## Searching crystals of space group I4/mmm for a target longitudinal speed of sound

Which of 11 crystals of space group I4/mmm had a longitudinal speed of sound of 5.5 km/s, within 0.2 km/s? To find out, we calculated the longitudinal speed of sound of one candidate at a time, using SevenNet-l3i5 in SevenNet 0.13.0.

The table below lists the mean atomic mass of each candidate, which was already known before the search.

```
candidate  mean atomic mass (u)
In2TeO2                    77.8
Ni9Sn2Sb                   74.0
Mn5CoPt2                   90.5
Sc2GaN3                    33.6
ZrH2                       31.1
Co2NiAg                    71.1
Ni4Ru5                     82.2
Zr3C2N                     52.0
CoNi3                      58.8
Ca5Te4O                    72.7
BaTiSb2                   107.2
```

We used a trend seen in earlier results for crystals of space group I4/mmm: those with a higher mean atomic mass mostly had a lower longitudinal speed of sound. This guided which candidate we picked.

We started with In2TeO2. Its longitudinal speed of sound was 3.6 km/s.

We were below the target. Following the rule of thumb, we tried Zr3C2N, whose mean atomic mass of 52.0 u is lower. The result was 8.0 km/s.

The last two results defined a straight line, which met the target at a mean atomic mass of about 66.7 u. We chose Co2NiAg (71.1 u) as the closest match and obtained 5.4 km/s.

Since this matched the target of 5.5 km/s closely enough, we had found the crystal we wanted.